Pressure as a route to a target density in TiSnPb2O6 (P4/mmm)

Calculations with PET-MAD-S 1.6+D3(BJ) in UPET 0.3.1 are used to find the pressure at which TiSnPb2O6 (P4/mmm) has a density of 9.32 g/cm³. A deviation of up to 0.03 g/cm³ is accepted. Only 0, 3, 6 and 12 GPa are possible as settings for the runs.

At 0 GPa, the first value is 8.80 g/cm³. So far the result is too low. It is known that pressure raises the density. This points to 6 GPa as the next setting, which gives 9.08 g/cm³.

By a linear estimate from the last two runs, the target lies at about 11.1 GPa. The next run uses the nearest setting, 12 GPa, and gives 9.33 g/cm³. This result is close enough to the target, so no further run is needed.